This search goes through 10 crystals that contain cobalt for a maximum zone-centre phonon frequency without LO shift of 436 cm⁻¹, within 20 cm⁻¹. PET-OMat-S calculations in UPET treat one candidate at a time. Each candidate's mean nearest-neighbour distance is already known from earlier calculations, as listed below.

| candidate | structure | mean nearest-neighbour distance (Å) |
|---|---|---|
| CoW2Si | F-43m | 2.63 |
| CoPt3Si4 | Pm | 2.37 |
| Na2CoSiO4 | C2/m | 1.98 |
| Co3Pt2Re3 | Amm2 | 2.60 |
| TaAl2Co3 | Cm | 2.47 |
| CoNi2PdGe4 | Pm | 2.39 |
| MgCoO3 | cubic perovskite | 2.00 |
| Co2CuPt | Pmmm | 2.48 |
| CoCuPt | P3m1 | 2.56 |
| Al6CoPtRh4 | P4/mmm | 2.58 |

Among crystals that contain cobalt, a larger mean nearest-neighbour distance has mostly gone with a lower maximum zone-centre phonon frequency without LO shift in earlier results. The choice follows this trend.

The first candidate is Al6CoPtRh4, with a maximum zone-centre phonon frequency without LO shift of 391 cm⁻¹.

Since the value is too low, TaAl2Co3 is tried next for its smaller mean nearest-neighbour distance of 2.47 Å. It gives 401 cm⁻¹.

Below the target. CoNi2PdGe4 has a smaller mean nearest-neighbour distance, 2.39 Å, and gives 272 cm⁻¹.

CoNi2PdGe4 goes against the rule of thumb: its result lies further from the target. The mean nearest-neighbour distance alone does not decide. The search goes on. Since the value is too low, MgCoO3 is tried next for its smaller mean nearest-neighbour distance of 2.00 Å. It gives 622 cm⁻¹.

Too high. Next comes CoPt3Si4, with a larger mean nearest-neighbour distance of 2.37 Å. Result: 441 cm⁻¹.

This crystal meets the target of 436 cm⁻¹, and the search ends after five runs.